The aim is to find the biaxial strain in the (100) plane at which the volume per atom of GeSiC2 (P-4m2) reaches 12.14 Å³, within 0.03 Å³. Calculations with GFN1-xTB in tblite answer this. Only the settings -1, 0, +1 and +2 % were available for the runs.

A first calculation at +1 % returns 11.95 Å³.

The value obtained so far is too low. Since stretching a crystal usually gives it more volume, the search moves to +2 %. This run gives 12.13 Å³. This value meets the target of 12.14 Å³ within the tolerance. The search is complete.